**Finding the biaxial strain in the (0001) plane that gives AlGa2AsP2 (P3m1) its target density**

At which biaxial strain in the (0001) plane does the density of AlGa2AsP2 (P3m1) hit 4.139 g/cm³, within 0.010 g/cm³? We find out by running PET-OMAD-S calculations in UPET. The settings available for runs are -3.6, -2.4, -1.2 and 0 %, and only those.

At 0 %, the first result is 3.989 g/cm³.
So far the result is too low. We know that stretching a crystal usually lowers its density, so that points to -2.4 % as the next setting. It gives 4.134 g/cm³.
That result is within the tolerance, which wraps up the search after two runs.